### Finding the pressure that gives MgGeO2 (Amm2) a chosen band gap

The question is which pressure brings the band gap of MgGeO2 (Amm2) to 0.77 eV, within 0.01 eV. Calculations with LDA in SIESTA answer it. Runs are possible only at 0, 5, 10 and 15 GPa.

The search starts at 5 GPa. The result is 0.89 eV. Too high. A probe at 10 GPa is needed to find the direction. It yields 0.82 eV. The linear estimate from the last two runs is about 13.6 GPa. The closest setting on offer is 15 GPa. The result is 0.77 eV. The result lies within the tolerance. No further runs are needed.